Setting the in-plane stress of VGaS4 (Cmcm) by means of biaxial strain in the (001) plane

The target is an in-plane stress of 1.49 GPa for VGaS4 (Cmcm), with a tolerance of 0.20 GPa. The setting varied is the biaxial strain in the (001) plane. Each run uses PBEsol in Quantum ESPRESSO. Calculations are available only at -1.6, -0.8, +0.8 and +1.6 %.

The first run is at -0.8 %. It gives -0.79 GPa. A result that is too low calls for a change of setting. The change is chosen because more stretching needs more tensile stress. +0.8 % is taken next. It yields 0.79 GPa. A linear estimate from the last two runs puts the target near +1.51 %. The closest setting that can be used is +1.6 %. The run there gives 1.57 GPa. This value is close enough to the target. The search is complete.